## Finding a crystal with a given density of states near the Fermi level among crystals that contain hafnium

Question: which of 10 crystals that contain hafnium has a density of states near the Fermi level of 0.44 states/eV per atom, within 0.02 states/eV per atom? The density of states near the Fermi level is calculated for one candidate at a time with r2SCAN in VASP.

Volume per atom of each candidate, from earlier calculations:

```
candidate,volume per atom (Å³)
Hf2NbSiC4 (P3m1),14.032
HfAs (rock salt),19.591
Hf3TiN4 (Pm-3m),11.087
HfWO4 (Cmmm),11.918
HfTiIr2Si4 (Pm),14.738
Zr2Hf2O (P4/mmm),18.409
Hf2Si3Ge3C2 (R3m),17.781
HfTaNb2N4 (P3m1),11.052
Hf2NiPtSi4 (Pm),14.694
ScHf5 (P-62m),22.457
```

Guide for the search: in crystals that contain hafnium, earlier results pair a larger volume per atom mostly with a higher density of states near the Fermi level.

1. First candidate: ScHf5, with a density of states near the Fermi level of 0.63 states/eV per atom.
2. A smaller volume per atom should lower the result. Candidate Hf2Si3Ge3C2 (17.781 Å³) gives 0.45 states/eV per atom.

This crystal is the one sought. Search complete.